Which of these 9 crystals of space group Pm that contain sulfur has a band gap of 0.52 eV, within 0.04 eV? We find out by calculating one candidate after another with r2SCAN+D3(BJ) in GPAW. Structure relaxation was done separately, with PBE+D3(BJ).

Known beforehand, the mean atomic mass of the candidates:

```
candidate      mean atomic mass (u)
In8Te3Se3S2                   100.1
Ga2In6Se5S3                    82.5
GaInS2                         62.2
GaCuTeS                        73.2
Bi4Sb4Te5Se6S                 123.3
In4Se3S                        91.0
Ga8Te3Se3S2                    77.6
Ga4Se3S                        68.5
Bi4Sb4TeSe6S5                 104.2
```

Earlier results for crystals of space group Pm that contain sulfur show that those with a higher mean atomic mass mostly have a smaller band gap. That guides the choice here. The first run, for In8Te3Se3S2, gives 0.63 eV. Too high, so we go to a higher mean atomic mass: Bi4Sb4TeSe6S5 (104.2 u), which gives 0.49 eV. That fits, so the search stops with this crystal after two runs.